We seek, among 11 crystals of space group I-43m that contain iron, one whose lattice parameter a is 9.110 Å within 0.100 Å, calculating the lattice parameter a of one candidate at a time with PBE in VASP 6.6.1.

Already available for all candidates is the mean atomic mass:

```
candidate	mean atomic mass (u)
Fe12Re12W5	131.86
HfTi4Fe24	58.97
MgAl4Cd12Fe12	74.18
Mn2Fe2Hg9	155.91
Tm6Fe6P17	64.66
Ca3Ga4Fe4	56.59
Y3Zn4Fe4	68.33
Zn9Fe2Hg2	84.71
Li6Zn5Fe2	36.94
Dy6Fe6As12P5	81.52
Al8Fe3Co2	38.56
```

Among crystals of space group I-43m that contain iron, a higher mean atomic mass has mostly gone with a larger lattice parameter a in earlier results. The choice of candidate follows this trend. For MgAl4Cd12Fe12, the first candidate, the lattice parameter a is 9.876 Å. Since the last result is too high, the next candidate has a lower mean atomic mass: Li6Zn5Fe2, at 36.94 u, giving 9.126 Å. The target is 9.110 Å, and this crystal meets it. Total: two runs.